The target is a lattice parameter a of 4.255 Å for InSbTe3 (single layer), within 0.010 Å. The corresponding share of Te replaced by Se is located by a sequence of PBEsol calculations in CP2K. Only the settings 0, 16.7, 66.7, 83.3 and 100 % are accessible to the calculations.

The first run, at 83.3 %, gives 4.059 Å. The first result lies below the target, but the direction in which to proceed cannot be inferred from one run. At 66.7 %, the value is 4.110 Å.

A linear estimate from the last two runs gives about 20 %. Since 16.7 % is the nearest available setting, it is used next, yielding 4.249 Å. The result is within the tolerance, so the search is complete after three runs.